Our goal is a crystal with a band gap of 1.632 eV, within 0.100 eV, among 8 crystals of space group I-42m. With PBE+D3(BJ) in VASP 6.6.1, we calculate one candidate at a time until we find one.

For every candidate the mean nearest-neighbour distance is known from earlier calculations, and the table below summarises these values.

```
candidate,mean nearest-neighbour distance (Å)
Li2AlGaI8,2.675
MgBe3O4,1.695
Cu2WS4,2.260
AlPO4,1.609
ZnBe3O4,1.697
ZnCdHg2I8,2.750
Be3CdO4,1.740
ZnGa2S4,2.303
```

Since earlier results for crystals of space group I-42m show that those with a larger mean nearest-neighbour distance mostly have a smaller band gap, we let the mean nearest-neighbour distance guide our choice.

The calculation for ZnBe3O4, our first candidate, yields 4.412 eV. Because the value is above the target, we look for a larger mean nearest-neighbour distance and take ZnGa2S4 (2.303 Å). Its result is 2.034 eV. The result lies above the target. Following the rule of thumb, we pick a crystal whose mean nearest-neighbour distance is larger, namely Li2AlGaI8 (2.675 Å), and obtain 0.000 eV. After three runs, the search ends without a match. Judging by the results so far and the rule that guided the search, the crystal we want should have a mean nearest-neighbour distance between 2.303 Å and 2.675 Å, yet none of the untried candidates falls in that range. The closest result was that of ZnGa2S4, at 2.034 eV.